The question is which of 13 crystals that contain niobium reaches a density of states near the Fermi level of 1.28 states/eV per atom, within 0.05 states/eV per atom. Each candidate is calculated in turn, with r2SCAN in GPAW 26.7.0. Before these calculations, the structures had been relaxed with PBEsol. Each candidate's mean atomic mass is already available:

| candidate | structure | mean atomic mass (u) |
|---|---|---|
| TaNb3CN3 | P3m1 | 64.21 |
| NbRu | Cmmm | 96.99 |
| MgNb3 | Fm-3m | 75.76 |
| NbVGa6 | C2/m | 70.27 |
| TiTaNbC3 | Imm2 | 59.63 |
| Nb3Al2Mo3 | R32 | 77.57 |
| NbN | WC type | 53.46 |
| KLaHfNbO6 | F-43m | 54.54 |
| NbP | WC type | 61.94 |
| NbSiGeC | P3m1 | 51.41 |
| NbW3 | Cu3Au type | 161.11 |
| NbW3CN3 | P3m1 | 87.31 |
| TaNb2C3 | Immm | 67.13 |

The choice uses a trend seen before in crystals that contain niobium. Crystals of this kind with a higher mean atomic mass mostly have a higher density of states near the Fermi level. First candidate: TaNb2C3. Its density of states near the Fermi level comes out at 0.31 states/eV per atom. Below the target. Next candidate: NbW3, with a higher mean atomic mass of 161.11 u. Result: 1.38 states/eV per atom. Above the target. Next candidate: NbW3CN3, with a lower mean atomic mass of 87.31 u. Result: 0.37 states/eV per atom. This is too low. The next choice is NbRu, whose mean atomic mass is higher, at 96.99 u. It gives 1.13 states/eV per atom. Result: no match found. The target was 1.28 states/eV per atom. The search rule and the completed runs place the expected mean atomic mass between 96.99 u and 161.11 u. None of the remaining candidates falls in that interval. Closest value: 1.38 states/eV per atom, for NbW3.